Which of these 14 crystals of three elements has a band gap of 2.1 eV, within 0.1 eV? To answer that, the candidates were calculated one at a time with LDA in Quantum ESPRESSO. The crystal structures themselves had been relaxed beforehand with a different method, PBEsol.

The table below gives the mean atomic mass of each candidate, which was known in advance.

| candidate | mean atomic mass (u) |
|---|---|
| ScIn3O6 (R3) | 49 |
| TaNbC2 (P-6m2) | 74 |
| Zr3HfO8 (Cmmm) | 48 |
| ZrTiO4 (Pmc2_1) | 34 |
| CaAgAs (P6_3/mmc) | 74 |
| TaNbN2 (Imm2) | 75 |
| NaYSe2 (R-3m) | 67 |
| Fe3Co4Ni5 (P4/mmm) | 58 |
| Fe2PdPt (Cmmm) | 103 |
| Al2InAs3 (Imm2) | 66 |
| K2PdF4 (P4/mmm) | 37 |
| YOF (R-3m) | 41 |
| Cd5CoO6 (P3m1) | 60 |
| ZnCdSe2 (P3m1) | 84 |

For crystals of three elements, earlier results suggest a trend: the mean atomic mass and the band gap tend to move in opposite directions, so those with a higher mean atomic mass mostly have a smaller band gap. This guides which one to pick.

The search begins with Al2InAs3. Its band gap is 0.9 eV. Since the value falls short, the next candidate is Zr3HfO8, whose mean atomic mass of 48 u is lower. The result is 3.3 eV. From a linear estimate based on the last two results, a mean atomic mass of about 57 u is needed. Among the remaining crystals Fe3Co4Ni5, at 58 u, is nearest to that. It gives 0.0 eV. The last two results, joined by a straight line, reach the target at a mean atomic mass near 52 u. ScIn3O6 is the nearest remaining candidate, at 49 u, and comes out at 2.1 eV. That is close enough to 2.1 eV, so the search stops with this crystal.